# Finding a match for a given bulk modulus in crystals of space group Amm2

There are 12 crystals of space group Amm2. We need one with a bulk modulus of 195.88 GPa within 6.00 GPa. Each candidate is run separately with PET-OMAD-S in UPET. Earlier calculations give the volume per atom of each candidate:

| candidate | volume per atom (Å³) |
|---|---|
| TaW2CN2 | 10.387 |
| Zr2TiMoSi8 | 15.008 |
| Ga4Sb3P | 26.227 |
| IrMoO5 | 12.937 |
| W2SiGe3 | 14.524 |
| Ca2AlSb | 27.670 |
| Ti3WSi8 | 13.838 |
| Al2Ga2Sb3P | 26.478 |
| TaVSi4 | 13.646 |
| TiNbAl4 | 15.958 |
| Cu8SbAs3 | 14.262 |
| Ta2AsP | 16.269 |

In earlier results for crystals of space group Amm2, volume per atom and bulk modulus mostly move in opposite directions. A larger volume per atom points to a lower bulk modulus. The next candidate is picked on that basis.

1. Start: Ti3WSi8, with a bulk modulus of 146.39 GPa.
2. The result is below target. We move to a smaller volume per atom and pick IrMoO5 (12.937 Å³). Result: 199.03 GPa.

This crystal fits the target 195.88 GPa. The search ends here, after two runs.